We search 13 crystals of three elements for one with a minimum direct gap of 1.89 eV, within 0.09 eV, and calculate the minimum direct gap with optB88-vdW in SIESTA for one candidate at a time.

For every candidate, the mean atomic mass is known in advance. The table lists it.

```
candidate         structure  mean atomic mass (u)
InCuBr4                C2/m                  83.0
LiScS2                 R-3m                  29.0
Al4As3P                Amm2                  45.5
LaSCl                P4/nmm                  68.8
Mg3ZnO4                C2/m                  25.3
CuScO2             P6_3/mmc                  35.1
Y2InN3                P-3m1                  55.8
HfTi3O8                C2/m                  37.5
KTaO3      cubic perovskite                  53.6
GaBP2                 P-4m2                  35.6
CaTiO3     cubic perovskite                  27.2
Pt2SnS6               P-31m                  77.9
GeSb4Te7              P-3m1                 121.1
```

For crystals of three elements, earlier results show that the minimum direct gap mostly falls as the mean atomic mass rises, with a higher mean atomic mass giving a smaller minimum direct gap. This steers the search.

The search begins with InCuBr4. Its minimum direct gap is 0.36 eV. The last value lies below the target, so the next candidate needs a lower mean atomic mass. We choose HfTi3O8 (37.5 u), which gives 1.88 eV. This crystal is the one the search looks for, so it ends here.